Which of 10 crystals that contain lutetium has an elastic constant C44 of 102 GPa, within 3 GPa? To find out, the elastic constant C44 is calculated with PBEsol in the unnamed plane-wave code for one candidate at a time. We begin from the mean nearest-neighbour distance of the candidates, taken from earlier calculations and given in the table that follows.

```
candidate          mean nearest-neighbour distance (Å)
Lu2Ge2O7 (Fd-3m)                                1.9638
Lu2O3 (P-3m1)                                   2.2100
LuAu2 (I4/mmm)                                  2.9280
LuGa2InO6 (P-3m1)                               1.9903
LuTaSi2O8 (I-4m2)                               1.7146
Lu2GeTe (I-42d)                                 2.7562
Lu3Sb2S (P-3m1)                                 2.8565
LuB2C2 (P4/mbm)                                 1.7296
Lu2Hf2O7 (Fd-3m)                                2.1061
RbLuAsI (R3m)                                   3.0168
```

The search is guided by a trend seen in earlier results for crystals that contain lutetium, namely that those with a larger mean nearest-neighbour distance mostly have a lower elastic constant C44. We begin with Lu3Sb2S, whose elastic constant C44 comes out at 70 GPa. Too low. Following the rule of thumb, we move to a smaller mean nearest-neighbour distance and calculate Lu2O3 (2.2100 Å), which gives 88 GPa. To raise the value, the next candidate is LuGa2InO6, with a smaller mean nearest-neighbour distance, namely 1.9903 Å. Its result is 100 GPa. With this value inside the tolerance, the search is complete after three runs, and this crystal is the one sought.